Which of 9 crystals that contain scandium has a minimum direct gap of 2.871 eV, to within 0.100 eV? The minimum direct gap is calculated with PBE in the unnamed plane-wave code, one candidate at a time.

From earlier calculations, the formation energy of each candidate is already known, as listed below.

| candidate | formation energy (eV/atom) |
|---|---|
| Y2ScAlO6 (P-6m2) | -3.3752 |
| Sc4GaN5 (I4/mmm) | -1.4829 |
| ScCoO3 (R-3c) | -2.1203 |
| ScZnTlO4 (R3m) | -1.8363 |
| Ca2Sc2O5 (Ima2) | -3.2106 |
| KScSn2O6 (P4/mmm) | -1.7867 |
| LaSc2AlO6 (R3) | -3.2525 |
| ScAlGa6O12 (P1) | -2.1326 |
| ScGaN2 (C2) | -0.8857 |

Earlier results for crystals that contain scandium show that those with a higher formation energy mostly have a smaller minimum direct gap. We use this to guide the choice. The search opens with ScZnTlO4, which gives 1.018 eV. To bring the value up, we move to Ca2Sc2O5, whose formation energy of -3.2106 eV/atom is lower. Its result is 3.654 eV. Since the value is too high, we choose ScAlGa6O12, with a higher formation energy of -2.1326 eV/atom, and obtain 2.674 eV. After three runs, the position is as follows. The search rule and the values already obtained place the wanted formation energy between -3.2106 eV/atom and -2.1326 eV/atom, yet no remaining candidate lies within those limits. The nearest we came was ScAlGa6O12, with 2.674 eV.